It is asked which of 12 crystals that contain hafnium has a transverse speed of sound of 3.71 km/s, within 0.10 km/s. The transverse speed of sound is calculated with PET-OMAD-S in UPET 0.3.1 for one candidate at a time.

The volume per atom of each candidate is known from earlier calculations and is listed in the table below.

| candidate | volume per atom (Å³) |
|---|---|
| Hf4Ti2CN5 (P-3m1) | 10.8 |
| Hf2Nb2CN3 (P4mm) | 11.1 |
| HfV3Si8 (Amm2) | 13.5 |
| HfInAu (half-Heusler) | 21.7 |
| Hf3Ga2Cu4 (P-62m) | 15.3 |
| HfTi2N3 (P-3m1) | 10.0 |
| HfWO4 (Pmmm) | 11.8 |
| HfSnN2 (Ima2) | 16.6 |
| HfAlAu (half-Heusler) | 20.1 |
| HfTeS (F-43m) | 26.6 |
| HfPtSi (half-Heusler) | 18.4 |
| HfGaPd2 (Heusler) | 15.9 |

The selection makes use of the observation, from earlier results for crystals that contain hafnium, that a larger volume per atom is mostly accompanied by a lower transverse speed of sound.

The calculation is first performed for HfSnN2, yielding a transverse speed of sound of 1.87 km/s. This result is too low, so a crystal with a smaller volume per atom is taken next: HfTi2N3, with a volume per atom of 10.0 Å³. It gives 4.21 km/s. A linear estimate from the last two results puts the target at a volume per atom of about 11.4 Å³. The closest remaining candidate is Hf2Nb2CN3 (11.1 Å³), for which 3.77 km/s is obtained. Since this value lies within the tolerance, the crystal is identified as the one that was sought, three runs having been made in all.